The aim here is to find the thickness of a hydrogen-capped film with (001) faces at which Ge (diamond) has an electron affinity of 3.59 eV, to within 0.03 eV. The runs were done with HSE06 in VASP. Structures were relaxed with PBE first, and the properties were then calculated on those fixed structures with a different method. Bear in mind that we can only look at 4.3, 8.6, 13 and 17.3 Å, since those are the settings for which runs can be done here.

The first run, at 4.3 Å, gives 3.05 eV. The first run sat at one end of the available settings and its value came out too low. That leaves only the settings on one side, so the next run uses 13 Å, which gives 3.59 eV. That is close enough to the target of 3.59 eV, and the search ends.